### Search over pressure for a set mean nearest-neighbour distance in HfSnO3 (cubic perovskite)

At what pressure does the mean nearest-neighbour distance of HfSnO3 (cubic perovskite) reach 2.2101 Å, within 0.0020 Å? Calculations with PBEsol in VASP 6.6.1 answer this. The choice of setting is limited to 0, 3, 6 and 12 GPa.

At 3 GPa, the first result is 2.2050 Å.

The value so far is too low. It is known that pressure usually brings the atoms closer together. The next setting is therefore 0 GPa. It gives 2.2167 Å.

The target of 2.2101 Å is bracketed by 0 GPa and 3 GPa. These are adjacent settings. Neither result lies within the tolerance. 3 GPa gives the closest value, 2.2050 Å. On a straight line between the two, the target is reached at about 1.7 GPa.